This report tracks a search for the biaxial strain in the (100) plane that brings the volume per atom of CuBiTeO (P4/nmm) to 19.84 Å³ within 0.05 Å³, using PET-OMat-S in UPET. Calculations can be run at -1, 0, +1 and +2 % and at no other settings.

The first result, at 0 %, is 19.96 Å³. It is known that stretching a crystal usually gives it more volume. With the value too high, the next setting is -1 %, and it gives 19.73 Å³. Outcome: no suitable setting. The results for the neighbours -1 % and 0 % enclose 19.84 Å³, both outside the tolerance. -1 % is closest, giving 19.73 Å³. The line through both results meets the target at roughly -0.5 %.